For Ni3PtSiGe3 (Pm), we seek the strain along [001] under uniaxial stress at which the volume per atom equals 14.078 Å³ within 0.006 Å³, using PBE calculations in GPAW. For reference, the available settings are -2.4, -1.6, -0.8 and 0 %, and no others.

A first run is made at 0 %. The result is 14.163 Å³. It is known that stretching a crystal usually gives it more volume. With the current value too high, the next setting to try is −0.8 %, which yields 14.122 Å³. From the last two runs, a linear estimate gives roughly −1.66 %. The next run is at −1.6 %, the nearest available setting, with a result of 14.082 Å³. That is close enough to the target of 14.078 Å³, and the search stops here.